Sheets that contain bromine and the search for a wanted electron affinity

Which of 9 sheets that contain bromine has an electron affinity of 4.3 eV, within 0.1 eV? We calculate the electron affinity with PBEsol+D3(BJ) in GPAW 26.7.0, one candidate at a time. A relaxation with PBE+D3(BJ) precedes these calculations and fixes the crystal structures.

The starting point is the band gap of each candidate, which earlier calculations supply as follows.

```
candidate            form  band gap (eV)
Cd3HgBr3Cl5  single layer           2.71
Mg2BrCl3     single layer           5.78
MgGeBr6      single layer           1.49
Bi2BrClO2    single layer           2.39
MgZnBr4          2 layers           3.39
LiBiBr4          2 layers           2.39
AlBr3        single layer           4.02
CaHBr        single layer           4.11
GaCuBr4      single layer           0.30
```

The choice of the next candidate follows a trend seen in earlier results for sheets that contain bromine: a larger band gap mostly comes with a smaller electron affinity.

We take MgGeBr6 first and obtain an electron affinity of 5.4 eV. This result is too high, so we turn to a crystal with a larger band gap: MgZnBr4, whose band gap is 3.39 eV. It gives 3.7 eV. Drawing a straight line through the two latest results, we expect the target at a band gap of roughly 2.72 eV. Cd3HgBr3Cl5, with 2.71 eV, lies nearest among the rest. It yields 4.7 eV. After three runs, the search ends without a match. The results so far, together with the rule that guides the search, place the wanted crystal at a band gap between 2.71 eV and 3.39 eV, but none of the untried candidates falls in that range. The closest result belongs to Cd3HgBr3Cl5, at 4.7 eV.